At which share of P replaced by As does the lattice parameter c of Al2Ga2P3N (Pm) reach 6.5374 Å, within 0.0100 Å? Calculations with PBE in VASP 6.6.1 answer this. Only the values 0, 33.3, 66.7 and 100 % can be sampled in the calculations.

The starting point is 0 %. It gives 6.4543 Å. Run one used the outermost setting, and the value came out too low. The remaining settings are all on one side. The search moved to 66.7 %. This run gave 6.5992 Å.

A straight line through the last two runs reaches the target at about 38 %. The nearest available setting is 33.3 %, which gives 6.5385 Å. This value is close enough to the target. The search is complete after three runs.